# Screening crystals that contain oxygen for a specified effective hole mass

This entry documents a search among 8 crystals that contain oxygen for an effective hole mass of 1.4 mₑ (tolerance 0.1 mₑ), evaluating candidates individually with PBEsol+U in Quantum ESPRESSO. The geometries used here were obtained from an earlier relaxation with PBEsol.

The minimum direct gap of each candidate is known from earlier calculations and is listed below.

```
candidate,minimum direct gap (eV)
HfTiPb2O6 (Imm2),2.763
Mg4SiGeO8 (F-43m),3.930
Mg4TiSiO8 (F-43m),4.872
Cs2CuAuO4 (Amm2),1.318
CuPb2BrO2 (R-3m),2.116
TiSnO3 (P4mm),2.286
ZnO (wurtzite),1.222
Na3Co3GeO8 (P2/m),2.488
```

For crystals that contain oxygen, earlier results indicate that minimum direct gap and effective hole mass mostly rise together. Candidates with a larger minimum direct gap are therefore expected to have a larger effective hole mass.

1. The first calculation, for Na3Co3GeO8, yields 3.1 mₑ.
2. The value is above the target. Next comes a crystal with a smaller minimum direct gap: ZnO, at 1.222 eV. Its result is 0.5 mₑ.
3. The straight line through the two most recent results reaches the target at a minimum direct gap of about 1.660 eV. Cs2CuAuO4, whose minimum direct gap of 1.318 eV is nearest, yields 2.0 mₑ.

The search closes here without a result. According to the results collected and the rule used to guide the search, a crystal meeting the aim would have a minimum direct gap from 1.222 eV to 1.318 eV, and no untried candidate lies in this range. The closest approach, 2.0 mₑ, belongs to Cs2CuAuO4.